## Screening of crystals of two elements for a given volume per atom

Objective: a volume per atom of 5.8 Å³ ± 0.9 Å³ among 15 crystals of two elements. Method: r2SCAN+D3(BJ) in the unnamed code, one candidate per run. For guidance, the mean atomic mass of each candidate is known and tabulated here.

| candidate | mean atomic mass (u) |
|---|---|
| PbS (CsCl type) | 120 |
| NiO (rock salt) | 37 |
| TiO (NiAs type) | 32 |
| TiSi (Cmmm) | 38 |
| TiTe2 (CdI2 type) | 101 |
| HgTe (zinc blende) | 164 |
| Ni3Ge (Cu3Au type) | 62 |
| CrB (rock salt) | 31 |
| BAs (zinc blende) | 43 |
| PbTe (CsCl type) | 167 |
| BN (wurtzite) | 12 |
| InSe (rock salt) | 97 |
| MgO (WC type) | 20 |
| PtSe2 (CdI2 type) | 118 |
| MoTe2 (P6_3/mmc) | 117 |

For crystals of two elements, earlier results link a higher mean atomic mass to a mostly larger volume per atom. The next candidate is chosen on that basis.

The search begins with PtSe2, for which the result is 21.0 Å³.

The value exceeds the target. Next is TiO, which has a lower mean atomic mass (32 u). Result: 9.4 Å³.

Since the result is above target, BN is chosen for its lower mean atomic mass of 12 u. It gives 5.9 Å³.

The value agrees with 5.8 Å³ within tolerance, which identifies this crystal as the one being searched for.